## Finding the biaxial strain in the (001) plane that gives Cu2SeSO8 (Amm2) a target density

This workflow looks for the biaxial strain in the (001) plane that brings the density of Cu2SeSO8 (Amm2) to 4.533 g/cm³, with a tolerance of 0.008 g/cm³. The calculations use PBEsol in VASP. Only the settings -3, -2, -1 and 0 % can be computed.

At −1 %, the first calculation gives 4.478 g/cm³. A result that is too low can be corrected with a known relation, namely that stretching a crystal usually lowers its density. Following it, the search continues at −2 %, which gives 4.529 g/cm³. The search is complete after two runs, because this value is within the tolerance.